This search looks for the strain along [110] under uniaxial stress at which GaPd5As (P4/mmm) reaches a density of 10.587 g/cm³, within 0.004 g/cm³. I ran the calculations with PBEsol in VASP 6.6.1. My runs are restricted to a fixed set of settings, namely -1, -0.5, 0, +0.5 and +1 %.

I started at 0 % and obtained 10.627 g/cm³. The last value was too high. Because stretching a crystal usually lowers its density, I chose +0.5 % for the next run, and it gave 10.607 g/cm³. A straight line through the last two runs reaches the target at about +1.00 %. The nearest available setting is +1 %, which gave 10.587 g/cm³. With 10.587 g/cm³ at +1 %, the target of 10.587 g/cm³ is met after three runs.